The question was which of 11 crystals that contain oxygen has a mean nearest-neighbour distance of 2.257 Å, within 0.010 Å. We calculated the mean nearest-neighbour distance for one candidate at a time with SevenNet-0 in SevenNet 0.13.0. For each candidate, the mean atomic mass was known beforehand:

| candidate | structure | mean atomic mass (u) |
|---|---|---|
| TiSi2GeN4O2 | P1 | 26.47 |
| SrLaTiAlO6 | F-43m | 39.74 |
| Sc2AlGaO6 | Cm | 28.26 |
| Sr2HfPbO6 | Fm-3m | 65.69 |
| Y2HfGeO7 | Cm | 49.18 |
| GdScO3 | P3m1 | 50.04 |
| LaCuO3 | cubic perovskite | 50.09 |
| BaSrZr2O6 | Pmm2 | 50.34 |
| Ba8P4H2O | I4/mmm | 82.70 |
| RbTe2O6 | Fd-3m | 48.52 |
| Ba2LaNbO6 | C2/m | 60.25 |

For crystals that contain oxygen, earlier results indicated that the mean nearest-neighbour distance is mostly larger where the mean atomic mass is higher. The choice was guided by this. For BaSrZr2O6, the first candidate, the result was 2.244 Å. Since the result was too low, we chose Ba2LaNbO6, with a higher mean atomic mass (60.25 u). Its result was 2.213 Å. The result of Ba2LaNbO6 moved away from the target despite its mean atomic mass, so the rule of thumb did not hold here. We continued. Since the result was too low, we chose Sr2HfPbO6, with a higher mean atomic mass (65.69 u). Its result was 2.250 Å. So this was the crystal in question, found after three runs.